Strain along [100] under uniaxial stress and the mean nearest-neighbour distance of Mg3ZnO4 (Pmmm): locating a target value

Find the strain along [100] under uniaxial stress for which the mean nearest-neighbour distance of Mg3ZnO4 (Pmmm) equals 2.097 Å, within 0.001 Å. The calculations use PBEsol and run in VASP. Calculations are available only at -3, -2, -1 and 0 %.

Start with 0 %. The calculation returns 2.104 Å.

The value so far is too high. We know that stretching a crystal usually moves its atoms apart. So the next setting is -2 %, on the side this points to. It gives 2.089 Å.

A straight line through the last two runs reaches the target at about -0.9 %. The nearest setting available is -1 %. It gives 2.097 Å.

The target of 2.097 Å is reached within the tolerance. The search ends after three runs.